# Finding the share of Ge replaced by Sn that gives GeO2 (rutile) the wanted lattice parameter a

I wanted to find the share of Ge replaced by Sn at which GeO2 (rutile) had a lattice parameter a of 4.52 Å, to within 0.02 Å, and ran optB88-vdW calculations in VASP to find it. Only the settings 0, 25, 50, 75 and 100 % were available for runs, so I could not check anything in between.

The first run, at 50 %, gave 4.65 Å. Too high, and one point was not enough to know the direction. A second run at 100 % gave 4.81 Å.

From a linear estimate based on the last two runs, the target lay at about 9 %. I used 0 %, the nearest setting available, and got 4.46 Å. A straight line through the last two runs reached the target at about 17 %. The nearest available setting was 25 %, which gave 4.55 Å. Neither 0 % nor 25 % gave a result within the tolerance, although these two neighbouring settings straddled 4.52 Å. Interpolating linearly between them gave about 17 %. Of the two, 25 % came closest with 4.55 Å.